## Tuning the band gap of SiO2 (P4_12_12) by share of Si replaced by Ge

Aim: to find the share of Si replaced by Ge at which the band gap of SiO2 (P4_12_12) reaches 3.33 eV, within 0.10 eV. Method: PBEsol calculations in the unnamed code. Only the settings 0, 25, 50, 75 and 100 % are available for the calculations.

The first run is made at 50 % and gives 4.33 eV. With the result above the target and only one point available, a probe at 0 % follows and yields 5.57 eV.

A straight line through the last two runs reaches the target at about 90 %. The nearest available setting is 100 %, which gives 3.38 eV. The result agrees with the target of 3.33 eV to within the tolerance, so the search is complete after three runs.